Out of 16 crystals of four elements, we wanted the one whose minimum direct gap is 6.227 eV, give or take 0.200 eV. Each candidate was calculated in turn with mBJ, using VASP. For the crystal structures, a relaxation with another method, PBE, was done first. Before starting, we already had the mean atomic mass for all candidates, given in the following table.

| candidate | mean atomic mass (u) |
|---|---|
| LiMg6InO8 (P4/mmm) | 25 |
| YSc2Al2N5 (C2/m) | 30 |
| Zn2Hg2TeSe3 (Fmm2) | 112 |
| ZnCu2GeSe4 (I-42m) | 73 |
| ZrHfSn2O6 (P4/mmm) | 60 |
| NaLi6BiO6 (R-3m) | 26 |
| AlGaIn2S6 (Cm) | 52 |
| LiHf2BiO6 (P4/mmm) | 67 |
| MgZnSi2O6 (R3) | 24 |
| Zr2HfPb3O9 (P4/mmm) | 75 |
| Y2GaInO6 (P-6m2) | 46 |
| Si4GeSnO12 (C2) | 28 |
| Sr2TaInN4 (C2/m) | 66 |
| AlGaIn2O6 (R3) | 42 |
| Zn6Te2SeS3 (P3m1) | 69 |
| YAl2GaN4 (Cmmm) | 34 |

The choice is guided by earlier results for crystals of four elements: in those, a higher mean atomic mass mostly came with a smaller minimum direct gap.

Starting with NaLi6BiO6, the calculated minimum direct gap is 2.812 eV. The value is too low. Going to a lower mean atomic mass leads to MgZnSi2O6 at 24 u, which gives 6.323 eV. This crystal is the answer, since its result is within the tolerance of the target.